# Shear strain ε_xy as a route to a target energy above the undeformed crystal in SrTe (rock salt)

Which shear strain ε_xy gives SrTe (rock salt) an energy above the undeformed crystal of 1.4 meV/atom, within 0.1 meV/atom, is determined here by calculations with PBEsol in the unnamed plane-wave code. Runs could be performed at +0.29, +0.57, +0.86, +1.14, +1.43, +1.71 and +2 % and at no other settings.

To begin with, a run at +0.57 % gives 0.2 meV/atom. The value so far was too low. Since the energy rises as the crystal is deformed further, the next run moved to +1.14 %, which gave 0.9 meV/atom.

Although the last step moved in the right direction, it fell short, and a run further on at +1.71 % gives 2.0 meV/atom. The target lies between the results at +1.14 % and +1.71 %, so the next run is at +1.43 %, between the two. It gives 1.4 meV/atom. Since this is within the tolerance of the target value, the search was complete after four runs.